Target: a minimum optical phonon frequency of 93.6 cm⁻¹, within 4.0 cm⁻¹. Candidates: 10 crystals of space group P3m1 that contain germanium. Each is calculated in turn with r2SCAN in the unnamed code. Known values of the bulk modulus from earlier calculations are listed for all candidates.

```json
[
  {"candidate": "Ge11Pb", "bulk modulus (GPa)": 63.76},
  {"candidate": "Si2Ge3Sn", "bulk modulus (GPa)": 71.41},
  {"candidate": "Si7Ge5", "bulk modulus (GPa)": 86.43},
  {"candidate": "Si5Ge", "bulk modulus (GPa)": 92.85},
  {"candidate": "MgGeN2", "bulk modulus (GPa)": 144.23},
  {"candidate": "SiGe7", "bulk modulus (GPa)": 74.87},
  {"candidate": "TaNbGe", "bulk modulus (GPa)": 162.86},
  {"candidate": "TaWGe", "bulk modulus (GPa)": 179.59},
  {"candidate": "Si4GeSn", "bulk modulus (GPa)": 78.71},
  {"candidate": "GeSnPb4", "bulk modulus (GPa)": 34.46}
]
```

Guide for the search: earlier results for crystals of space group P3m1 that contain germanium. In these, the minimum optical phonon frequency is mostly higher where the bulk modulus is higher.

1. The first calculation is for MgGeN2. The result is 166.0 cm⁻¹.
2. The value lies above the target. So the next candidate should have a lower bulk modulus. Si2Ge3Sn is chosen, at 71.41 GPa. Its result is 53.6 cm⁻¹.
3. A straight line through the last two results puts the target at a bulk modulus of about 97.32 GPa. Among those left, Si5Ge comes nearest, at 92.85 GPa. It gives 91.3 cm⁻¹.

The condition is fulfilled by this crystal. No further candidates are examined.